To find which of 11 crystals that contain gallium has a minimum direct gap of 2.40 eV within 0.10 eV, we run PBE calculations in VASP 6.6.1, one candidate at a time. All calculations start from structures that had already been relaxed with PBEsol.

Below we list the mean atomic mass, which is already available for all candidates.

```
candidate          mean atomic mass (u)
AlGaIn2S6 (P-6m2)                  51.9
ScGaN2 (C2/m)                      35.7
GaAgSe2 (I-42d)                    83.9
Ba2YGaS5 (Cmc2_1)                  66.0
Al2GaAs3 (I-4m2)                   58.1
Ga3AlAs4 (P3m1)                    67.0
GaAlAs2 (R3m)                      61.6
GaInO3 (R32)                       46.5
Ga3AlN4 (Cm)                       36.5
ScGa3O6 (Cm)                       35.0
Al2GaBN4 (I-42m)                   23.8
```

Looking at earlier results for crystals that contain gallium, a higher mean atomic mass usually comes with a smaller minimum direct gap. The search makes use of this.

We begin with ScGa3O6, whose minimum direct gap comes out as 2.90 eV. Too high, so a higher mean atomic mass is called for. The next choice is GaInO3, at 46.5 u, and it yields 1.88 eV. A linear estimate through the two most recent results gives a mean atomic mass of about 40.6 u. Of the candidates still available, Ga3AlN4 lies nearest at 36.5 u, and its result is 2.44 eV. This crystal fits the target of 2.40 eV, which ends the search.